## Finding the biaxial strain in the (0001) plane that gives AlGa3In2Sb6 (P3m1) a desired density

This section seeks the biaxial strain in the (0001) plane at which AlGa3In2Sb6 (P3m1) attains a density of 5.38 g/cm³, to within 0.01 g/cm³, using r2SCAN as implemented in VASP 6.6.1. Calculations are available only at -0.5, 0, +0.5 and +1 %, so the answer can be given only in terms of these settings.

The search begins at 0 %, where the calculation yields 5.33 g/cm³.

The value obtained so far is too low, and since stretching a crystal usually lowers its density, the next run was placed at -0.5 %, which gave 5.38 g/cm³. The result is thus within the tolerance, which concludes the search after two runs.